# Searching crystals of two elements for a chosen mean nearest-neighbour distance

Here we look for a crystal with a mean nearest-neighbour distance of 2.490 Å, within 0.030 Å, among 12 crystals of two elements. One candidate at a time is calculated with MACE-MPA-0 using MACE 0.3.16. The following table shows the mean atomic mass of each candidate, known in advance.

| candidate | mean atomic mass (u) |
|---|---|
| RuAs (NiAs type) | 88.0 |
| Fe7W (Im-3m) | 71.8 |
| Ge2Sn (C2/m) | 88.0 |
| Ni2Si (Pnma) | 48.5 |
| Cu3Ge (I4/mmm) | 65.8 |
| BSb (R-3m) | 66.3 |
| VSi (zinc blende) | 39.5 |
| HfNi2 (cubic Laves) | 98.6 |
| NiS2 (Pa-3) | 40.9 |
| GaBi (R-3m) | 139.4 |
| Li9Ge4 (P6_3/mmc) | 27.2 |
| Au3Pd (I4/mmm) | 174.3 |

Since earlier results for crystals of two elements show that a higher mean atomic mass mostly comes with a larger mean nearest-neighbour distance, the mean atomic mass gives us a hint about where to look.

1. The first candidate is BSb, and its mean nearest-neighbour distance comes out as 2.023 Å.
2. Because the result is too low, we choose GaBi, whose mean atomic mass of 139.4 u is higher. Its result is 3.268 Å.
3. Next, we draw a straight line through the last two results. It meets the target near a mean atomic mass of 93.7 u, so we take HfNi2, the closest remaining candidate at 98.6 u, and get 2.592 Å.
4. That is too high, so next is a crystal with a lower mean atomic mass: RuAs, at 88.0 u. It gives 2.524 Å.
5. The value lies above the target. A crystal with a lower mean atomic mass is therefore next: Fe7W, whose mean atomic mass is 71.8 u. It gives 2.506 Å.

That value is close enough to the target of 2.490 Å, and this crystal is the one the search was after. It took five runs.